### Search among crystals of four elements for a target effective electron mass

Which of 10 crystals of four elements has an effective electron mass of 0.416 mₑ, within 0.010 mₑ? Candidates are run in turn with RPBE in SIESTA. The crystal structures were relaxed with LDA beforehand. Starting point: band gap per candidate, from earlier calculations.

```
candidate,band gap (eV)
ScAl2GaO6 (R3),4.89
SiGe3N4O2 (P1),3.69
NaAg2AsS4 (I-42m),1.14
NaNbAg2S4 (I-42m),0.82
ScGaIn2O6 (R3),2.79
Rb4CaCd3Cl12 (Im-3m),3.19
Ca2TaAlO6 (I4/m),4.14
BaCaHf2O6 (Pm),3.55
Al2Ga2InAs5 (Imm2),1.18
NaAg2PS4 (I-42m),2.07
```

Earlier results for crystals of four elements show that those with a larger band gap mostly have a larger effective electron mass. This guides the choice of candidates.

1. Run 1: Al2Ga2InAs5, 0.083 mₑ.
2. The result is too low. ScGaIn2O6, with a larger band gap (2.79 eV), follows and gives 0.303 mₑ.
3. The last two results, joined by a straight line, point to a band gap of roughly 3.62 eV. Next: SiGe3N4O2 (3.69 eV), result 0.420 mₑ.

This is the crystal that was looked for, and the search ends.